We asked at which thickness of a film with (10-10) faces the band gap of CdTe (wurtzite) reaches 2.47 eV, to within 0.04 eV, and answered this with PBE0@PBE calculations in GPAW. The geometries entering these calculations come from a prior relaxation with r2SCAN. Only the settings 4, 7.9, 11.9 and 15.8 Å are accessible in these calculations.

The search begins at 4 Å, with a result of 3.16 eV. Because the first run was made at an extreme setting and its value came out too high, the search can move in one direction only. With 11.9 Å, the result is 2.59 eV. Moving in the same direction, but further, to 15.8 Å, gives 2.46 eV. That result lies within the tolerance, so the search stops after three runs.

All of the runs described in this section are summarized below, in the sequence in which they were performed.

| thickness (Å) | band gap (eV) |
|---|---|
| 4 | 3.16 |
| 11.9 | 2.59 |
| 15.8 | 2.46 |